Which of the crystals with the rock-salt structure meets a volume per atom target

Aim: among 11 crystals with the rock-salt structure, find one with a volume per atom of 6.087 Å³, within 1.000 Å³. Candidates are calculated one by one with rVV10 in Quantum ESPRESSO 7.5.

Each candidate's mean atomic mass is already available:

| candidate | mean atomic mass (u) |
|---|---|
| LaP | 85 |
| CdO | 64 |
| LaSb | 130 |
| LaBi | 174 |
| ScN | 29 |
| PbTe | 167 |
| LaAs | 107 |
| ZrSi | 60 |
| MgO | 20 |
| GeS | 52 |
| BN | 12 |

Among crystals with the rock-salt structure, those with a higher mean atomic mass have mostly had a larger volume per atom in earlier results. The choice follows this trend.

Run 1: GeS. Result 20.873 Å³.

Since the value is above the target, BN follows, with its lower mean atomic mass of 12 u. It gives 5.541 Å³.

That matches the target within tolerance. The search ends with this crystal.